This entry searches for the pressure at which the lattice parameter c of Ag4Bi (Ccce) is 4.9373 Å, allowing 0.0020 Å. PET-MAD-S 1.6 calculations in UPET 0.3.1 supply the values. The setup allows runs at 0, 0.5, 1 and 1.5 GPa, with no settings in between or beyond these.

I start at 1.5 GPa, which gives 4.9284 Å. So far the result is too low. It is known that pressure usually shortens the lattice parameters. That points to 1 GPa as the next setting, and it gives 4.9387 Å. This meets the target of 4.9373 Å within the tolerance, which ends the search. Between the runs, an interpolation puts the exact value of 4.9373 Å at about 1.068 GPa.